**Screening of crystals that contain arsenic by effective hole mass**

Target: effective hole mass of 0.59 mₑ, within 0.06 mₑ, among 9 crystals that contain arsenic. Method MS2, program VASP 6.6.1, one candidate per run. The calculations used structures previously relaxed with r2SCAN.

The minimum direct gap of each candidate, taken from earlier calculations, is listed below.

```
candidate     structure  minimum direct gap (eV)
Al3Ga3Sb4As2         Cm                     0.72
AlGa2SbAs2           Cm                     0.96
Ga2BAsP2          I-4m2                     0.90
Al4Sb2AsP            Cm                     0.99
Zn2SiGeAs4           Pc                     1.09
AlGa2As2P            Cm                     1.83
Ag3AsS3             R3c                     1.78
Rb2KAsF6          Fm-3m                     4.77
K2As4S7            C2/c                     2.24
```

For crystals that contain arsenic, a larger minimum direct gap has mostly been found together with a larger effective hole mass in earlier results. The next candidate was selected on this basis.

The search begins with Ga2BAsP2, which gives 0.24 mₑ.

Below target, hence a candidate with a larger minimum direct gap: Ag3AsS3 (minimum direct gap 1.78 eV) gives 0.56 mₑ.

This crystal is the one sought, and the search ends here.